From 15 films that contain fluorine, a crystal with an electron affinity of 3.346 eV, within 0.200 eV, is to be found. Candidates are calculated singly with PBEsol in SIESTA 5.4.2.

For each candidate, the band gap from previous calculations is shown in the table below.

| candidate | crystal structure | film | band gap (eV) |
|---|---|---|---|
| YTeF(11-20) | R-3m | 6.1 Å | 1.04 |
| CsSO2F(010) | Pnma | 12.6 Å | 3.88 |
| ZnCdPF(11-20) | P-6m2 | 6.1 Å | 1.02 |
| Si4F(111) | – | 13 Å, H-capped, F at the surface | 0.74 |
| SrF2(311) | fluorite | 5.3 Å | 5.26 |
| Na2ClF(110) | P4/mmm | 13.3 Å | 5.16 |
| BaSrI2F2(11-20) | R-3m | 6.4 Å | 3.29 |
| NaF(001) | rock salt | 6.9 Å | 6.04 |
| AgHF2(11-20) | R-3m | 5.5 Å | 2.14 |
| CaHfO2F2(11-20) | R3m | 7.4 Å | 4.41 |
| MgZnF4(100) | P-42_1m | 7.1 Å | 4.80 |
| CsAsF6(11-20) | R-3 | 11.1 Å | 4.73 |
| Cs2NF(100) | – | 7 Å, Cs at the surface | 0.59 |
| MgFeF4(100) | Cmmm | 6.7 Å | 0.15 |
| PbF2(001) | P4_12_12 | 12.1 Å | 4.03 |

Among films that contain fluorine, a larger band gap has mostly been found together with a smaller electron affinity in earlier calculations, and the search is guided accordingly.

For PbF2(001), the first candidate, the electron affinity comes out as 2.337 eV.

Too low. A smaller band gap is chosen next, that of BaSrI2F2(11-20) (3.29 eV), which yields 1.788 eV.

Contrary to the rule of thumb, BaSrI2F2(11-20) lies further from the target, which shows that the band gap alone does not decide. The search goes on. Since the value is too low, YTeF(11-20) is calculated next for its smaller band gap of 1.04 eV. The result is 3.224 eV.

This matches 3.346 eV within the tolerance, so the search is concluded with this crystal.